**Finding a crystal with a chosen formation energy among crystals that contain silicon**

Which of 16 crystals that contain silicon has a formation energy of 0.20 eV/atom, within 0.04 eV/atom? To answer this, the formation energy is calculated for one candidate at a time with PBE in CP2K.

Values of the volume per atom for all candidates, obtained in earlier calculations, are collected in the table below.

```
candidate,structure,volume per atom (Å³)
Ir4SiGe,R-3m,15.60
Co2SiGe,P2_1,11.69
Si3GeSn4,Cm,28.61
Hf2SiGeO8,Immm,10.78
Co2NiPtSi8,R3m,13.82
Si3Ge4Sn,Pmm2,23.84
Ti2SiGe3,Pc,15.77
Ti3W2Si3,P6_3/mcm,15.26
Si4Ge3C,Amm2,18.77
HfSi2Ge3,P3m1,24.18
Si7Ge2C,R3m,18.97
SiGe2Sn,R3m,26.00
TiTaV2Si8,C222,13.62
TiVSiGe,Cm,14.84
HfSi4GeN8,I-4,10.93
NiAuSi4,P4/mmm,15.81
```

Among crystals that contain silicon, a larger volume per atom has mostly gone with a higher formation energy in earlier results, and the choice of candidates is guided by this. Beginning with TiVSiGe, the result is -0.33 eV/atom. Too low, so the search moves to a larger volume per atom. Si7Ge2C, at 18.97 Å³, yields 0.21 eV/atom. This crystal matches the target within the tolerance and is the one sought.